Runs with PBE in CP2K 2026.2 were carried out on Ti3GeO8 (C2) to find the strain along [100] under uniaxial stress that gives a band gap of 3.65 eV, within 0.01 eV. Calculations can be carried out only at the following settings: -3.6, -2.4, -1.2 and 0 %.

A first run was made at 0 %, giving 3.48 eV. The first run was made at an end of the available range, and the value obtained was too low. Only settings on one side therefore remain, and −1.2 % is used next. A value of 3.58 eV is obtained.

According to a straight line through the last two points, the target lies at about −2.0 %. A run at the nearest setting, −2.4 %, yielded 3.61 eV. A straight line through the last two runs reaches the target at about −4.0 %. The nearest available setting, −3.6 %, was run next and gave 3.65 eV. The result lies within the tolerance of the target, and no further runs are made. In total, four runs were required.